# Pressure and the lattice parameter a of Hf2TiO6 (I4/mmm)

The task is to find the pressure at which Hf2TiO6 (I4/mmm) has a lattice parameter a of 3.4524 Å, within 0.0020 Å. The runs use PBEsol in VASP 6.6.1. The calculations can be done at 0, 4, 8 and 12 GPa and at no other setting.

A first calculation at 0 GPa yields 3.4996 Å. Because pressure usually shortens the lattice parameters and the current value is too high, the next setting to try is 8 GPa. This yields 3.4667 Å. From the last two runs, a straight line puts the target at about 11.5 GPa. At 12 GPa the value is 3.4516 Å. The target was 3.4524 Å. This result is within the tolerance, so the search ends.